Task: determine the thickness of a film with (001) faces for which the mean nearest-neighbour distance of FeNi2 (I4/mmm) equals 2.4886 Å to within 0.0010 Å, using PBE calculations in the unnamed plane-wave code. The runs are restricted to 5.3, 10.6, 15.9 and 21.2 Å, and no other settings are available.

Run 1 at 15.9 Å: 2.4842 Å. Since the result falls short of the target and one run gives no direction, we next try 21.2 Å and obtain 2.4888 Å. That lies within the tolerance, and the search is complete after two runs.